Adjusting the pressure until CdPbS2 (Cm) has the wanted volume per atom

For CdPbS2 (Cm), I look for the pressure at which the volume per atom comes to 23.125 Å³, within 0.050 Å³, using rev-vdW-DF2 in VASP 6.6.1. Keep in mind that the setup allows 0, 0.5, 1 and 1.5 GPa and nothing else.

Starting at 0 GPa, I get a value of 23.858 Å³.

At this point the result is too high, and pressure lowers the volume per atom. That points to 1 GPa, and the run there gives 23.256 Å³.

The value moves toward the target without reaching it, so I go on to 1.5 GPa and get 23.005 Å³.

Although 23.125 Å³ falls between the results for the neighbouring settings 1 GPa and 1.5 GPa, neither of them comes within the tolerance, so the search ends without a match. Of the two, 1.5 GPa comes closest with 23.005 Å³, and interpolating linearly between them puts the target near 1.26 GPa.

I put all the runs described so far into the following table, in the order I made them.

| pressure (GPa) | volume per atom (Å³) |
|---|---|
| 0 | 23.858 |
| 1 | 23.256 |
| 1.5 | 23.005 |